We look for a crystal with a mean nearest-neighbour distance of 2.1002 Å, within 0.0300 Å, among 8 crystals that contain scandium, calculating one candidate after another with LDA in SIESTA. The table below gives the mean atomic mass, already known, for each of the candidates.

| candidate | mean atomic mass (u) |
|---|---|
| ScGaN2 (R-3m) | 36 |
| ScInSe3 (P6_3/mmc) | 79 |
| ScTaSn2O6 (Pmm2) | 56 |
| ScGeSbTe4 (Cmme) | 107 |
| Sc2AlN3 (P2_1/m) | 26 |
| Sc3GaN4 (R-3m) | 33 |
| Sc2HfNbAg4 (Pmm2) | 99 |
| Sc2TaNbO8 (P2) | 41 |

For crystals that contain scandium, past results indicate that the mean atomic mass and the mean nearest-neighbour distance tend to rise together. A higher mean atomic mass therefore points to a larger mean nearest-neighbour distance, which informs the next choice.

The first candidate is ScGaN2, with a mean nearest-neighbour distance of 2.1521 Å.

That is too high, so the next candidate should have a lower mean atomic mass: Sc3GaN4, with 33 u. It gives 2.1823 Å.

Sc3GaN4 goes the wrong way, which shows that the mean atomic mass alone does not decide the outcome. The search continues. To bring the value down, the next choice has a lower mean atomic mass: Sc2AlN3, at 26 u, giving 2.1199 Å.

This crystal is the one the search set out to find.